Target volume per atom for HfTiTa2Si4 (Pmmm) through adjustment of the pressure

The question here is at which pressure the volume per atom of HfTiTa2Si4 (Pmmm) reaches 15.04 Å³, within 0.08 Å³. We answer it with PBEsol calculations in VASP. Keep in mind that calculations can be run only at 0, 5, 10, 15 and 20 GPa, so the answer has to be one of these settings.

We start at 15 GPa and obtain 14.30 Å³.

The result so far is too low, and pressure lowers the volume per atom. On that basis the search continues with 10 GPa, which returns 14.65 Å³.

Drawing a straight line through the last two results, we expect the target at about 4.4 GPa. The nearest setting we can use is 5 GPa, and it gives 15.04 Å³.

This meets the target of 15.04 Å³ within the tolerance, so no further runs are needed.